Finding the biaxial strain in the (0001) plane that gives CoNiSi4 (R-3m) a chosen density

At what biaxial strain in the (0001) plane does the density of CoNiSi4 (R-3m) come to 4.931 g/cm³, within 0.010 g/cm³? To answer this, we carried out PBEsol calculations with VASP. The setting can take only the values 0, +1, +2 and +3 %, and no other values were available for the calculations.

At 0 %, the first calculation yields 5.032 g/cm³. Our value is too high. We know that stretching a crystal usually lowers its density, so the next setting to try is +1 %, and it yields 4.964 g/cm³.

Moving in the same direction, but further, to +2 %, gives 4.894 g/cm³. No available setting meets the tolerance. The results for +1 % and +2 %, which are neighbours, bracket the target of 4.931 g/cm³, and of the two, +1 % comes closest with 4.964 g/cm³. Linear interpolation puts the target at about +1.5 %.